A screen of crystals of space group Cm by density

The question is which of 11 crystals of space group Cm has a density of 5.21 g/cm³, within 0.09 g/cm³. The density is calculated with GFN1-xTB in tblite, one candidate at a time.

The table gives the known mean atomic mass of every candidate.

| candidate | mean atomic mass (u) |
|---|---|
| Ga7InAs3P5 | 61.41 |
| W3MoSe3S5 | 87.06 |
| In4As3P | 89.38 |
| Si8GeSn2C | 45.56 |
| Si7Ge4Sn3 | 60.23 |
| Ga2In3As2P3 | 72.67 |
| Si2Ge7Sn3 | 76.73 |
| Al3GaInBP6 | 38.51 |
| Ge7Sn3 | 86.45 |
| Si5SnC6 | 27.60 |
| Al2AsP | 39.96 |

For crystals of space group Cm, earlier results link a higher mean atomic mass with a higher density in most cases, which indicates where to look next. The first candidate is Al2AsP, with a density of 3.09 g/cm³. The value is too low, which points to a higher mean atomic mass. The next candidate, Ga2In3As2P3 at 72.67 u, gives 4.83 g/cm³. From a linear estimate, the target should correspond to a mean atomic mass of about 79.81 u. Next is Si2Ge7Sn3, whose mean atomic mass of 76.73 u is nearest to that, giving 4.96 g/cm³. A straight line through the last two results puts the target at a mean atomic mass of about 84.54 u. Of the remaining candidates, Ge7Sn3 comes nearest with 86.45 u and gives 5.41 g/cm³. The results so far, read with the rule that directed the search, narrow the mean atomic mass of the wanted crystal to the range from 76.73 u to 86.45 u. No candidate not yet computed falls within it, so the search ends here after four runs. The best approach to the target of 5.21 g/cm³ was 5.41 g/cm³, obtained for Ge7Sn3.